# Choosing the biaxial strain in the plane normal to [001] for a wanted shortest interatomic distance of BaZrO3 (cubic perovskite)

Target: a shortest interatomic distance of 2.067 Å for BaZrO3 (cubic perovskite), within 0.001 Å. The biaxial strain in the plane normal to [001] is varied in PBEsol runs with the unnamed plane-wave code. We can run at 0, +0.6, +1.2, +1.8, +2.4 and +3 % only.

At 0 %, the first run gives 2.090 Å. Because the first run already sits at the end of the available range and its result is too high, the search continues on the one remaining side with +1.2 %, which yields 2.078 Å.

Drawing a straight line through the last two results puts the target near +2.30 %. The closest available setting is +2.4 %, which gives 2.067 Å. This is within tolerance of the target, so the search ends.